## Search among crystals that contain phosphorus for a given maximum zone-centre phonon frequency without LO shift

The question is which of 13 crystals that contain phosphorus reaches a maximum zone-centre phonon frequency without LO shift of 562.6 cm⁻¹, within 10.0 cm⁻¹. Each candidate is calculated in turn, with r2SCAN in VASP 6.6.1.

For each candidate, earlier calculations provide the bulk modulus. These values are listed below.

| candidate | structure | bulk modulus (GPa) |
|---|---|---|
| Ga2PN | P-4m2 | 126.77 |
| Al3As2P | P3m1 | 81.01 |
| Al3P2N | I-4m2 | 114.77 |
| AlInSbP | R3m | 60.77 |
| CdSiAsP | I2_12_12_1 | 75.79 |
| Al2PN | Pmc2_1 | 133.66 |
| In3AsP2 | I-4m2 | 64.59 |
| Ga4As3P | Amm2 | 76.29 |
| Ga3SbAsP | Cm | 69.54 |
| BeSnP2 | I-42d | 79.14 |
| AlB3P4 | Amm2 | 134.35 |
| NbSiP | P4/nmm | 174.68 |
| In3AgP2Te2 | P-4m2 | 52.97 |

Earlier data on crystals that contain phosphorus: bulk modulus and maximum zone-centre phonon frequency without LO shift mostly rise together. So a higher bulk modulus points to a higher maximum zone-centre phonon frequency without LO shift. This guides the selection.

Ga3SbAsP is calculated first. The maximum zone-centre phonon frequency without LO shift is 353.4 cm⁻¹.

Below the target. Next candidate: Al2PN, with a higher bulk modulus of 133.66 GPa. Result: 672.8 cm⁻¹.

A straight line through the last two results puts the target at a bulk modulus of about 111.54 GPa. Of the candidates left, Al3P2N comes nearest with 114.77 GPa, and it gives 556.1 cm⁻¹.

This is the crystal we were looking for. No further candidate is needed.